**Search over pressure for a target volume per atom in NaBr (rock salt)**

This entry records the search for the pressure at which the volume per atom of NaBr (rock salt) reaches 22.39 Å³, within 0.20 Å³. Each run is a PBEsol+D3(BJ) calculation performed in SIESTA. Calculations are available only at the following settings: 0, 1.5, 3 and 6 GPa.

Starting at 0 GPa, the value obtained is 24.68 Å³. So far the result is too high. It is known that pressure lowers the volume per atom. The search therefore moves to 3 GPa, which yields 22.45 Å³. This value meets the target of 22.39 Å³ within the tolerance, which concludes the search.